Among 11 crystals that contain gallium, the one with a minimum direct gap of 0.964 eV is to be found, to within 0.200 eV. The candidates are calculated one at a time in VASP 6.6.1 with HSE06. For the relaxation of the crystal structures, which was done before these calculations, PBE had been used. For all candidates, the mean atomic mass is known in advance. It is given in the table below.

```
candidate         mean atomic mass (u)
Al2GaInO6 (R3)                    33.5
GaBiO3 (R-3c)                     65.3
Ga4B3P7 (Cm)                      37.7
Ga3SbAsP (Cm)                     72.8
Ga2InN3 (P6_3mc)                  49.4
GaInB2N4 (P-42m)                  32.8
AlGaSbP (P3m1)                    62.4
Ga2AsP (C2)                       61.3
GaInSe2 (I222)                    85.6
AlGaIn2O6 (Cm)                    42.2
ScGa3B4O12 (R32)                  24.5
```

Earlier results for crystals that contain gallium show that those with a higher mean atomic mass mostly have a smaller minimum direct gap. This is used to guide the choice of the next candidate.

First, GaInB2N4 is calculated, and a value of 3.063 eV is found. This result is too high, so a crystal with a higher mean atomic mass is chosen next: Ga2AsP, whose mean atomic mass is 61.3 u. It gives 1.757 eV. By a linear estimate through the last two points, a mean atomic mass of about 78.6 u would be needed. Of the candidates not yet calculated, Ga3SbAsP comes nearest, at 72.8 u, and its result is 0.926 eV. The target, 0.964 eV, is met within the tolerance, so the search ends with this crystal after three runs.